We now ask which of 13 sheets that contain zirconium has an ionisation energy of 6.69 eV, within 0.09 eV, calculating the ionisation energy for one candidate at a time with LDA in CP2K. Each candidate's band gap is already available from earlier calculations, and the table below sets these values out.

| candidate | form | band gap (eV) |
|---|---|---|
| ZrBrN | 2 layers | 1.733 |
| ZrTiSn2S8 | 2 layers | 0.644 |
| ZrTiSn2Se8 | single layer | 0.360 |
| Zr2Se3S | 2 layers | 0.239 |
| ZrCl2 | single layer | 0.540 |
| ZrNCl | 2 layers | 1.792 |
| ZrS3 | 2 layers | 0.918 |
| Zr3Se2S4 | 2 layers | 0.489 |
| ZrI2 | single layer | 0.418 |
| ZrBr2 | single layer | 0.574 |
| ZrSe2 | 2 layers | 0.193 |
| ZrS2 | 2 layers | 0.860 |
| Zr3Se4S2 | single layer | 0.422 |

For sheets that contain zirconium, earlier results suggest that the band gap and the ionisation energy tend to rise together: a larger band gap mostly comes with a higher ionisation energy. This helps us choose among the candidates.

The search opens with ZrNCl, whose calculated ionisation energy is 6.84 eV.

This is too high, so a crystal with a smaller band gap is chosen next: ZrBrN, with a band gap of 1.733 eV. It gives 6.72 eV.

With this result inside the tolerance, we have found the crystal we were looking for.